Exercise: adjusting the biaxial strain in the (100) plane to set the density of Hf2TiCrN4 (P2/m)

We look for the biaxial strain in the (100) plane that brings the density of Hf2TiCrN4 (P2/m) to 9.67 g/cm³, with a tolerance of 0.03 g/cm³, using PBE calculations in SIESTA. The set of available settings is limited to -1.5, 0, +1.5 and +3 %.

The first run, at 0 %, gives 10.07 g/cm³. The current value is too high, and stretching a crystal usually lowers its density. This points towards +3 %, where the result is 9.69 g/cm³. This is within the tolerance, so the search stops here.